Selecting crystals with the half-Heusler structure by bulk modulus

Among 12 crystals with the half-Heusler structure, the one sought has a bulk modulus of 177.4 GPa, allowing 5.0 GPa. Its bulk modulus is obtained candidate by candidate with PET-MAD-S 1.6 in UPET. Each candidate's formation energy, taken from earlier calculations, is shown in the following table.

<table>
<tr><th>candidate</th><th>formation energy (eV/atom)</th></tr>
<tr><td>PdPtSi</td><td>-0.73</td></tr>
<tr><td>HfPtSi</td><td>-1.09</td></tr>
<tr><td>LiAlSn</td><td>-0.23</td></tr>
<tr><td>ScAuSn</td><td>-0.84</td></tr>
<tr><td>MgAuSb</td><td>-0.48</td></tr>
<tr><td>YCdPd</td><td>-0.56</td></tr>
<tr><td>YPdGe</td><td>-0.85</td></tr>
<tr><td>HfRuTe</td><td>-0.68</td></tr>
<tr><td>ZrNF</td><td>-2.62</td></tr>
<tr><td>ScCuSn</td><td>-0.59</td></tr>
<tr><td>YPdBi</td><td>-1.07</td></tr>
<tr><td>NaBeAs</td><td>-0.22</td></tr>
</table>

Within crystals with the half-Heusler structure, earlier results link a higher formation energy to a lower bulk modulus in most cases, which guides the choice of candidates.

1. Starting with ZrNF gives 215.5 GPa.
2. With the result too high, YPdBi is chosen for its higher formation energy of -1.07 eV/atom. It returns 84.6 GPa.
3. Since the result falls short of the target, HfPtSi follows, its formation energy being lower at -1.09 eV/atom. The result is 174.1 GPa.

That value meets the target of 177.4 GPa, so this crystal is the one looked for.